Crystals that contain niobium screened for density of states near the Fermi level

The target is a density of states near the Fermi level of 0.562 states/eV per atom, within 0.030 states/eV per atom. The candidates are 13 crystals that contain niobium. They are calculated one after the other with BEEF-vdW in VASP 6.6.1.

Each candidate's mean atomic mass is already available. The table shows it:

```
candidate	structure	mean atomic mass (u)
NbPt2Mo5	P-4m2	120.35
NbAl5Ni4	P4/mmm	46.26
NbC	WC type	52.46
NbAl5Rh4	P4/mmm	63.95
NbMo2Te4Se2	P3m1	105.91
TaNbVN3	P-6	61.14
NbAl5Co4	P4/mmm	46.35
Nb2Ru	I4/mmm	95.63
BaNaNb2O6	P4/mmm	44.21
HfNb3CN3	Pm-3m	63.91
NbW2CN2	Cm	83.44
NbMoSi	P-62m	72.31
HfNb3N4	I4/mmm	64.15
```

For crystals that contain niobium, mean atomic mass and density of states near the Fermi level mostly rise together in earlier results. A higher mean atomic mass thus points to a higher density of states near the Fermi level. This rule is limited to crystals that contain niobium.

1. First comes NbPt2Mo5. The calculated density of states near the Fermi level is 1.178 states/eV per atom.
2. Since the result is too high, the next choice is NbMoSi, with a lower mean atomic mass of 72.31 u. The calculation gives 0.401 states/eV per atom.
3. By a linear estimate, the target corresponds to a mean atomic mass of about 82.26 u. Among those left, NbW2CN2 (83.44 u) is closest. The calculation gives 0.325 states/eV per atom.
4. With NbW2CN2, the value went the wrong way. The mean atomic mass alone does not decide the outcome. We go on. Since the result is too low, the next choice is NbMo2Te4Se2, with a higher mean atomic mass of 105.91 u. The calculation gives 0.562 states/eV per atom.

This crystal is the one we were looking for. The search ends after four runs.